A crystal among crystals that contain selenium with the target density

To find which of 11 crystals that contain selenium has a density within 0.2 g/cm³ of 6.7 g/cm³, I calculated the candidates in turn with r2SCAN+D4, using VASP. The mean atomic mass is already known for every candidate, and I list it below.

| candidate | structure | mean atomic mass (u) |
|---|---|---|
| SnSe2 | CdI2 type | 92.22 |
| PtSe2 | CdI2 type | 117.67 |
| MoSe2 | P6_3/mmc | 84.63 |
| TiSe | zinc blende | 63.42 |
| CdSe | wurtzite | 95.69 |
| TaSeS | P3m1 | 97.33 |
| PbSe | rock salt | 143.09 |
| SiSe | WC type | 53.53 |
| SnSe | rock salt | 98.84 |
| PbSe | CsCl type | 143.09 |
| PtSe | zinc blende | 137.03 |

I chose with one rule in mind: for crystals that contain selenium, earlier results show the mean atomic mass and the density mostly rise together, so a higher mean atomic mass points to a higher density.

I started with PbSe (rock salt), whose density came out at 8.2 g/cm³.

The result exceeded the target, and a candidate with a lower mean atomic mass was chosen, PtSe2 at 117.67 u. This gave 9.2 g/cm³.

This didn't follow the rule: PtSe2 took me further from the target. Evidently mean atomic mass doesn't decide everything, so I continued. As the result exceeds the target, the next candidate should have a lower mean atomic mass. MoSe2, at 84.63 u, is chosen and yields 6.8 g/cm³.

That makes this the crystal I was after, matching 6.7 g/cm³ closely enough.